To settle which strain along [0001] under uniaxial stress yields a density of 5.12 g/cm³ for MgZnSe2 (R-3m), within 0.01 g/cm³, a series of PET-OMat-S calculations was run in UPET 0.3.1. Runs are available at -2, -1, 0, +1 and +2 % and at no other settings.

The first run, at 0 %, gives 5.09 g/cm³. It is known that stretching a crystal usually lowers its density. Since the value found so far is too low, the search shifts accordingly to −2 %, where the result is 5.14 g/cm³. A linear estimate from the last two runs points to roughly −1.2 %, so the next run uses the nearest available setting, −1 %, and yields 5.11 g/cm³. That is within the tolerance, so the search ends there, after three runs.